For W2Se3S (single layer), the task is to locate the strain along the line at right angles to a shortest lattice vector under uniaxial stress that gives a band gap of 2.099 eV, with a tolerance of 0.007 eV. The runs are done with HSE06@PBE in GPAW. The crystal structures used here had been relaxed beforehand with r2SCAN. The calculations can only be run at the following settings: -0.8, 0, +0.8 and +1.6 %.

A first calculation at 0 % yields 2.058 eV. That is too low, and a single run does not show which way to move, so a second run follows at +0.8 %. It gives 2.011 eV. The linear estimate from the last two runs is about −0.70 %. The nearest available setting is −0.8 %, and there the value is 2.101 eV. This is within the tolerance of the target, so the search ends here.